For Sc2V (P-6m2), we look for the thickness of a film with (11-20) faces at which the maximum atomic spin moment equals 2.14 μB within a tolerance of 0.02 μB. The answer is found by running PBEsol calculations in Quantum ESPRESSO at several settings. Runs can be carried out at 4.7, 7, 9.4 and 11.7 Å and at no other settings.

The initial run is made at 7 Å and gives 2.06 μB. The result is too low, but one run cannot show which way the setting should change, so the next calculation is done at 4.7 Å. It gives 1.41 μB.

The last step went the wrong way, so the next run is made on the other side, at 11.7 Å, and gives 2.13 μB. With this the search was complete, since the result is within the tolerance.

All of the runs discussed so far are collected in the following table, in the order in which they were made.

| thickness (Å) | max. spin moment of an atom (μB) |
|---|---|
| 7 | 2.06 |
| 4.7 | 1.41 |
| 11.7 | 2.13 |